**Adjustment of the volume per atom of TiMoN (I-4m2) by strain along [001] under uniaxial stress**

This entry records the search for the strain along [001] under uniaxial stress at which the volume per atom of TiMoN (I-4m2) reaches 11.774 Å³, within 0.009 Å³. Each run is a PBEsol calculation performed in GPAW. Calculations are available only at the following settings: -1, 0, +1 and +2 %.

The search begins at −1 %, where the result is 11.647 Å³. So far the result is too low. It is known that stretching a crystal usually gives it more volume. The search therefore moves to 0 %, which yields 11.707 Å³. A linear estimate based on the last two results places the target near +1.1 %. The closest setting that can be used is +1 %, and it yields 11.769 Å³. This lies within the tolerance around the target of 11.774 Å³, and the search ends after three runs.